The question is at which strain along [11-20] under uniaxial stress the volume per atom of LaPt2Si (R-3m) reaches 20.23 Å³, within 0.01 Å³. Calculations with PET-MAD-S 1.6 in UPET answer it. Runs are available only at -1, 0, +1 and +2 %.

Run one is at 0 % and gives 20.07 Å³.

The last result was too low. The next setting was chosen on the side indicated by a known effect. That effect is that stretching a crystal usually gives it more volume. With +1 %, the value is 20.15 Å³.

The last two runs, joined by a straight line, point to about +2.0 %. The next run is at +2 %, the nearest setting. It gives 20.23 Å³.

No further runs are needed. The tolerance is met.

Each run described above appears in the table below. The order is the order of computation.

| strain (%) | volume per atom (Å³) |
|---|---|
| 0 | 20.07 |
| 1 | 20.15 |
| 2 | 20.23 |